At which biaxial strain in the (001) plane does the density of Gd2CuO4 (I4/mmm) reach 8.394 g/cm³, within 0.030 g/cm³? MACE-MPA-0 calculations in MACE answer this. The answer is limited to the computed settings, which are -3, -1.5, 0, +1.5 and +3 %.

At 0 %, the starting point, the result is 8.056 g/cm³.

So far the value is too low. It is known that stretching a crystal usually lowers its density. Accordingly -1.5 % is tried next and yields 8.221 g/cm³.

Drawing a straight line through the last two runs puts the target near -3.1 %. The closest available setting is -3 %, which gives 8.385 g/cm³.

The result meets the target of 8.394 g/cm³ within the tolerance. The search is complete.